This entry searches 14 crystals that contain indium for a mean nearest-neighbour distance of 2.11 Å within 0.03 Å. Each candidate is calculated in turn with PBEsol in Quantum ESPRESSO 7.5.

For every candidate the mean atomic mass is available beforehand:

\begin{tabular}{lrr}
\hline
candidate & structure & mean atomic mass (u) \\
\hline
Ga3In2As3N2 & C2 & 69 \\
In2Cu & I4/mcm & 98 \\
InTe & I4/mcm & 121 \\
In6PN5 & P3m1 & 66 \\
In5CuTe8 & C2 & 118 \\
Sc2Al2InN5 & C2/c & 33 \\
In2AsN & P3m1 & 80 \\
InCu & R-3m & 89 \\
AlGaIn2S6 & Cm & 52 \\
MgInAg2 & Heusler & 89 \\
Ga4In2As3P3 & Cm & 69 \\
AlIn3P4 & Pmmm & 62 \\
AlIn4Sb3P2 & R3m & 91 \\
ScInN2 & Pmma & 47 \\
\hline
\end{tabular}

Earlier results for crystals that contain indium show that those with a higher mean atomic mass mostly have a larger mean nearest-neighbour distance. This trend guides the choice of candidates, and it applies only to crystals that contain indium.

First candidate: InCu, giving 2.73 Å. The result exceeds the target. Next is Sc2Al2InN5, whose mean atomic mass is lower at 33 u, and it gives 2.10 Å. With this result the crystal meets the target of 2.11 Å, after two runs in all.